Finding the share of Ba replaced by Sr that gives BaIF (P4/nmm) a chosen mean nearest-neighbour distance

At which share of Ba replaced by Sr does the mean nearest-neighbour distance of BaIF (P4/nmm) reach 2.8777 Å? We allow a tolerance of 0.0100 Å and find the answer with PBE calculations in ABINIT. Before we look for an answer, keep in mind that calculations can only be run at a fixed set of settings, namely 0, 25, 50, 75 and 100 %.

Our first calculation is at 0 %, and the result is 3.0245 Å.

With 50 %, the next run gives 2.8767 Å. We chose this setting because the first run, made at one end of the range, gave a value that was too high, which leaves only the settings on one side.

That result lies within the tolerance, and we can stop here. The search took two runs.